This memo sets out a search among 11 crystals of space group I-42m for a band gap of 1.49 eV within 0.10 eV, calculating one candidate at a time with PBEsol in Quantum ESPRESSO 7.5.

Known values of mean atomic mass for the candidates are as follows.

| candidate | mean atomic mass (u) |
|---|---|
| KHf2SbO6 | 61.4 |
| La2MoO6 | 52.2 |
| CdAg2GeSe4 | 89.6 |
| KLaTi2O6 | 37.0 |
| LiLaTi2O6 | 33.8 |
| NaLaTi2O6 | 35.4 |
| Zr3GeO8 | 39.5 |
| Au2HgGeS4 | 99.4 |
| SrSn2PbO6 | 62.8 |
| CoCu2SiS4 | 42.8 |
| VAu4O4 | 100.3 |

Past results for crystals of space group I-42m suggest that a higher mean atomic mass mostly means a smaller band gap, and this is used to guide the search.

Starting with VAu4O4, the band gap comes out at 0.00 eV.

Next comes KHf2SbO6, chosen for its lower mean atomic mass of 61.4 u because the last result was too low, and it yields 1.86 eV.

The straight line through the two latest results meets the target at a mean atomic mass of about 69.1 u. Among the remaining crystals SrSn2PbO6, with 62.8 u, is closest, and its result is 1.54 eV.

This crystal meets the requirement, and no further candidates need checking.